I want to find, among 15 films that contain cadmium, one with an electron affinity of 4.448 eV within 0.060 eV. Each candidate is calculated separately with PBE in the unnamed code. I start from the mean nearest-neighbour distances found in earlier calculations, listed here for each candidate.

```
candidate          crystal structure                   film  mean nearest-neighbour distance (Å)
CdSb(010)                       Pbca                  8.4 Å                                2.823
Cd6TeSe2S3(10-10)               P31m                  6.5 Å                                2.553
Li4CdP2(11-20)                  R-3m                  8.7 Å                                2.438
CdSO4(100)                    Pmn2_1                  6.6 Å                                1.617
Zn3CdO4(11-20)                  P3m1                  8.4 Å                                1.972
MgCdTe2(11-20)                   R3m                  7.0 Å                                2.784
Zn6Cd2S7O(11-20)                   –  8 Å, O at the surface                                2.235
Zn2CdO3(100)                  Cmc2_1                 15.4 Å                                2.000
Cd5Se2S3(010)                     Cm                  6.4 Å                                2.534
CdTe(10-10)                 wurtzite                 16.2 Å                                2.826
MgCd4Te4S(010)                    Cm                  9.1 Å                                2.689
Cd5Te4Se(11-20)                  R3m                  6.9 Å                                2.762
CdPbTeS(11-20)                   R3m                  8.5 Å                                2.607
MgCd2O3(11-20)                  P3m1                  7.0 Å                                2.038
Zn3CdS4(11-20)                  P3m1                  3.9 Å                                2.291
```

Among films that contain cadmium, a larger mean nearest-neighbour distance has mostly gone with a smaller electron affinity in earlier results, and this guides my choice. The first candidate is MgCdTe2(11-20). Its electron affinity is 3.635 eV. Too low. I move to a smaller mean nearest-neighbour distance and choose Zn3CdS4(11-20) (2.291 Å), which gives 3.508 eV. This is against the rule of thumb: Zn3CdS4(11-20) lies further from the target. Other factors besides the mean nearest-neighbour distance matter, so I keep searching. Since that falls short, I pick Zn3CdO4(11-20), with the smaller mean nearest-neighbour distance of 1.972 Å. Its result is 4.870 eV. A straight line through the last two results puts the target at a mean nearest-neighbour distance of about 2.071 Å. Of the crystals left, MgCd2O3(11-20) comes nearest (2.038 Å), and it gives 4.483 eV. With this I have found the crystal for the target of 4.448 eV after four runs.